This search looks for the biaxial strain in the (0001) plane that brings the in-plane stress of LaPt3B (P6/mmm) to -5.39 GPa, to within 0.50 GPa, using MACE-MPA-0 calculations in MACE. The workflow accepts -1.6, -0.8, +0.8 and +1.6 % as settings and no others.

Starting at +0.8 %, the run returns 2.14 GPa.

-0.8 % is chosen next because the value is too high and more stretching needs more tensile stress. The calculation returns -2.54 GPa.

A straight line through the last two runs reaches the target at about -1.77 %. The nearest available setting is -1.6 %, which gives -5.42 GPa.

This value is close enough to the target, and the search stops here.